Problem: which of 11 crystals of space group Immm that contain oxygen has a band gap of 1.4 eV within 0.1 eV? The band gap is calculated one candidate at a time with PBEsol in CP2K 2026.2. Values of volume per atom for the candidates, from earlier calculations:

```
candidate  volume per atom (Å³)
Zr2HfSiO8                 11.42
SiGe3O8                    9.27
SrZn2O3                   12.34
Y2TaAs3O                  20.92
Y2TaP3O                   19.33
Ba2PdO3                   17.63
Lu2TaN3O                  12.93
Sc2TaN3O                  12.37
PdPb2O3                   16.00
HfTiGe2O8                 10.62
Hf3TiO8                   11.78
```

Rule from earlier results, limited to crystals of space group Immm that contain oxygen: a larger volume per atom mostly goes with a smaller band gap. This rule guides the choice.

The first run, on PdPb2O3, yields 0.0 eV.

The value is below the target, which calls for a smaller volume per atom. HfTiGe2O8, at 10.62 Å³, gives 1.3 eV.

With this result the crystal matches the target of 1.4 eV within the tolerance, and the search stops.